# How the biaxial strain in the (100) plane changes the volume per atom of TaMo (Cmmm)

In this example we search for a value of the biaxial strain in the (100) plane. At that value, the volume per atom of TaMo (Cmmm) should be 17.11 Å³, give or take 0.02 Å³. We use PBE in CP2K for every run. Only the following settings can be chosen for a run: 0, +0.75, +1.5 and +2.25 %.

We begin at 0 %. The first run gives 16.83 Å³.

The current value is too low. Here the physics helps, since stretching a crystal usually gives it more volume. The next setting is therefore +0.75 %. It gives 16.97 Å³.

Draw a straight line through the last two runs. It reaches the target at about +1.50 %. The nearest available setting is +1.5 %, which gives 17.12 Å³.

We have hit the target within the tolerance. The search is over.